## Choosing a crystal with a set density from a group of crystals that contain hafnium

This search looked for a crystal among 9 crystals that contain hafnium with a density of 11.1 g/cm³, within 0.2 g/cm³. The density was computed one candidate at a time, with LDA in GPAW.

The known mean atomic mass of the candidates is listed in the next table.

| candidate | structure | mean atomic mass (u) |
|---|---|---|
| ZrHfN2 | P4/mmm | 74.4 |
| HfRu2Sn | Heusler | 124.8 |
| HfS2 | P6_3mc | 80.9 |
| HfVSi2 | Pmn2_1 | 71.4 |
| HfSiO4 | Cmmm | 45.1 |
| HfAg3C | Pm-3m | 102.8 |
| HfSi5N8 | I-4 | 30.8 |
| HfTiSiGe | Pm | 81.8 |
| HfTaNbC3 | P3m1 | 81.4 |

Earlier results showed a trend for crystals that contain hafnium: those with a higher mean atomic mass mostly had a higher density. This guided which candidate was tried.

The search began with HfVSi2. Its density came out as 8.2 g/cm³. To bring the value up, a candidate with a higher mean atomic mass was needed. The choice was HfAg3C, at 102.8 u, and its result was 11.1 g/cm³. This identified the crystal that had been sought, so no more candidates were checked.